The target is a lattice parameter a of 3.68 Å ± 0.01 Å for HfTi3Si4 (Pmmm). The pressure is varied, and each setting is evaluated with PBEsol in VASP 6.6.1. Runs can be carried out at 0, 2.5, 5 and 7.5 GPa and at no other settings.

Starting at 2.5 GPa gave 3.66 Å. It is known that pressure usually shortens the lattice parameters. Because the current value is too low, 0 GPa was chosen next, and it yielded 3.68 Å. This is within the tolerance of the target, and the search was ended after two runs.